My goal was to find, among 10 crystals of two elements, one whose density comes to 6.0 g/cm³ within 0.3 g/cm³. I ran PBEsol calculations in CP2K for one candidate at a time.

I already had the mean atomic mass for all of them:

```
candidate           mean atomic mass (u)
SrC2 (Fmmm)                         37.2
SnO (P4/nmm)                        67.4
PbO2 (rutile)                       79.7
ZnSe (zinc blende)                  72.2
TlF (I4/mmm)                       111.7
InP (wurtzite)                      72.9
HgTe (P1)                          164.1
TaRu (P4/mmm)                      141.0
NaI (rock salt)                     74.9
CuPd (Cmmm)                         85.0
```

The choice was guided by earlier results on crystals of two elements: those with a higher mean atomic mass mostly also have a higher density. For PbO2, my first calculation, I got 8.9 g/cm³. Too high. Next I took SrC2, whose mean atomic mass is lower (37.2 u), and got 3.3 g/cm³. Following a straight line through the last two results, the target lies at a mean atomic mass of about 57.7 u. The nearest crystal left is SnO (67.4 u), and its result was 6.1 g/cm³. So this one fits, and I did not need to look further.